The minimum direct gap of crystals that contain bismuth and a search for a chosen value

Here we search 12 crystals that contain bismuth for one whose minimum direct gap comes to 3.17 eV within 0.10 eV. Calculations with r2SCAN in VASP are run for one candidate at a time. Before these calculations, the structures had been relaxed with another method, PBE. Here are the candidates with their mean atomic mass, which is known in advance.

<table>
<tr><th>candidate</th><th>mean atomic mass (u)</th></tr>
<tr><td>AlBiO3 (R-3c)</td><td>57</td></tr>
<tr><td>KZr2BiO6 (Amm2)</td><td>53</td></tr>
<tr><td>Cs4BiSbCl12 (P-3m1)</td><td>72</td></tr>
<tr><td>Bi2SO2 (I4/mmm)</td><td>96</td></tr>
<tr><td>Ti3Bi4O12 (I4/mmm)</td><td>62</td></tr>
<tr><td>Cs4NbBiCl12 (P-3m1)</td><td>70</td></tr>
<tr><td>LaAl2BiO6 (P4/mmm)</td><td>50</td></tr>
<tr><td>Na3Li3Bi2 (P3m1)</td><td>63</td></tr>
<tr><td>TaBiO4 (Cmmm)</td><td>76</td></tr>
<tr><td>ScAlBi2O6 (P4/mmm)</td><td>59</td></tr>
<tr><td>GaBiO4 (P3_121)</td><td>57</td></tr>
<tr><td>KTi2BiO6 (Pmm2)</td><td>44</td></tr>
</table>

A useful guide here comes from earlier results for crystals that contain bismuth. In these, a higher mean atomic mass is mostly found together with a smaller minimum direct gap, and we chose candidates accordingly.

Our first choice is Bi2SO2, with a calculated minimum direct gap of 1.89 eV. The result is below the target. Following the rule of thumb, we turn to a lower mean atomic mass and try TaBiO4 (76 u), which gives 2.17 eV. That lies below the target, so we move to Na3Li3Bi2, which has a lower mean atomic mass of 63 u. The calculation gives 0.62 eV. With Na3Li3Bi2, the value went the wrong way, contrary to what the rule of thumb suggests. Evidently the mean atomic mass alone does not decide the outcome. We carry on. We need to bring the value up, so the next crystal should have a lower mean atomic mass. We pick KTi2BiO6 (44 u) and get 3.48 eV. Drawing a straight line through the last two results, we expect the target near a mean atomic mass of 46 u. The closest remaining candidate is LaAl2BiO6 (50 u), which yields 3.57 eV. The result for LaAl2BiO6 does not fit the rule of thumb, since it lies further from the target than before. More than the mean atomic mass must play a part, so we keep searching. Since we are above the target, we look for a higher mean atomic mass. For AlBiO3 it is 57 u, and the result is 3.11 eV. With this result the crystal meets the requirement, and the search stops.